## Screening of crystals that contain gallium for a target formation energy

The search concerns which of 14 crystals that contain gallium has a formation energy of -0.3732 eV/atom to within 0.0400 eV/atom. Candidates are evaluated one by one using PBEsol in VASP. Earlier calculations provide the volume per atom of every candidate, and these values are collected below.

```
candidate          structure  volume per atom (Å³)
AlGa5N6                 P3m1                  11.2
Ga3InB2Sb6              P3m1                  25.7
Ga2Au           antifluorite                  18.8
ScAl2Ga2InN6              Cm                  12.2
Ga3AsP2                 P3m1                  20.9
Ga2Sb3As2P3              R3m                  26.6
AlGaIn6N8                 Pm                  14.3
Ga6As5P                   Cm                  22.2
Y2Al2Ga3N7               R3m                  10.5
AlGa2Bi3               I-4m2                  31.8
AlGaBi2                  R3m                  31.9
AlGa7Bi8               P-4m2                  31.8
Cs4NaLiGa2Cl12           R3m                  26.9
Ga3In3Sb5P              P31m                  29.9
```

In previous results for crystals that contain gallium, the volume per atom and the formation energy tend to rise together, so a larger volume per atom is taken to indicate a higher formation energy when candidates are selected.

A value of -0.3267 eV/atom is obtained for Ga6As5P, the first candidate. The result lies above the target, and the next candidate is therefore Ga3AsP2, whose volume per atom is smaller at 20.9 Å³. A value of -0.3672 eV/atom is obtained. This crystal is therefore the one sought, and the search was ended after two runs.